At which strain along [1-100] under uniaxial stress does the density of Ti3Co3Si2Ge (P-6) come to 6.329 g/cm³, within 0.004 g/cm³? Calculations with PET-OMat-S in UPET 0.3.1 answer this. No values are stored for settings other than -2.4, -1.2, 0 and +1.2 %.

The first run, at +1.2 %, gives 6.242 g/cm³. So far the result is too low, and stretching a crystal usually lowers its density. This points to 0 % as the next setting. It gives 6.271 g/cm³. A straight line through the last two runs reaches the target at about -2.4 %. The nearest available setting is -2.4 %, which gives 6.331 g/cm³. That result is close enough to 6.329 g/cm³, and the search stops after three runs.